At which thickness of a film with (001) faces does the minimum direct gap of Cu2S (P4_32_12) come to 1.436 eV, within 0.040 eV? This is answered with calculations using PBEsol in SIESTA. The crystal structures had been relaxed with r2SCAN before these calculations. At settings other than 5.2, 7.8, 10.4 and 13 Å, no runs could be done.

We start at 10.4 Å, which gives 1.176 eV. This is too low, and one run does not show which way to go, so a second run is made at 7.8 Å. It gives 1.411 eV. The result lies close enough to 1.436 eV to count as a match, and the search stopped here.